For TaSiC2 (P3m1), we vary the biaxial strain in the (10-10) plane until the strain normal to the plane matches 0.428 % to within 0.080 %, calculated with SevenNet-l3i5 in SevenNet. Only the settings -1, -0.5, +0.5 and +1 % are admissible for the calculations.

Starting from -1 %, the calculation gives 0.862 %.

The value obtained so far is too high. It is known that a crystal that is stretched in a plane usually gets thinner across it, so the search moves to -0.5 % and obtains 0.421 %.

This value falls inside the tolerance, which concludes the search.